For NaLaZr2O6 (I-42m), the biaxial strain in the (001) plane is varied until the in-plane stress reaches -4.47 GPa within 0.80 GPa, with each run calculated by PBE in VASP 6.6.1. At settings other than -3, -1.5, +1.5 and +3 %, no runs could be done.

The first run, at +3 %, gives 7.29 GPa. Up to this point the value was too high. It is known that more stretching needs more tensile stress, so the search moved to +1.5 % and obtained 3.84 GPa.

From a straight line through the last two runs, the target should be reached near -2.1 %. The run at -1.5 %, the nearest available setting, gives -4.25 GPa. This is within the tolerance, so the search ended after three runs.